The task is to find the pressure that gives Al3Ga3AsP5 (P1) a lattice parameter c of 7.8603 Å, to within 0.0040 Å. The lattice parameter c is calculated with GFN1-xTB in tblite. Calculations can be run only at the settings 0, 0.5, 1, 1.5 and 2 GPa.

Starting at 2 GPa, we obtain 7.8430 Å. The current value is too low. Since pressure usually shortens the lattice parameters, the setting should move accordingly. The next run uses 1.5 GPa. Its value is 7.8599 Å. With this result the target is met within the tolerance. In total the search took two runs.